This section determines the thickness of a hydrogen-capped film with (110) faces for which SiGe (zinc blende) attains an electron affinity of 3.19 eV, to within 0.02 eV, using HSE06@PBE calculations in GPAW. The crystal structures were not relaxed with the method used for the properties but, in a preceding step, with r2SCAN. It should be kept in mind that the runs are restricted to the settings 5.9, 7.9, 9.8 and 11.8 Å.

The initial run is made at 5.9 Å and gives 2.87 eV.

The search began at one of the two extreme settings, and the value obtained there was too low. This leaves only the settings on a single side as options, and 9.8 Å was run next. It gave 3.14 eV.

The last step went in the right direction but not far enough, so the next run is made further on, at 11.8 Å. It gives 3.20 eV.

This result lies close enough to the target, so no further runs are needed.